### The minimum direct gap of AlGaWO6 (P-42_1m) as a function of biaxial strain in the (001) plane

We seek the biaxial strain in the (001) plane that brings the minimum direct gap of AlGaWO6 (P-42_1m) to 1.336 eV. The tolerance is 0.007 eV. Calculations use revPBE in VASP. Structural relaxation was done separately, with PBE. Calculations are available only at -1, -0.5, 0, +0.5 and +1 %.

A first run at 0 % yields 1.268 eV.

The result is too low. To find the direction, we run at +1 % and obtain 1.335 eV.

The result lies within the tolerance. The search ends after two runs.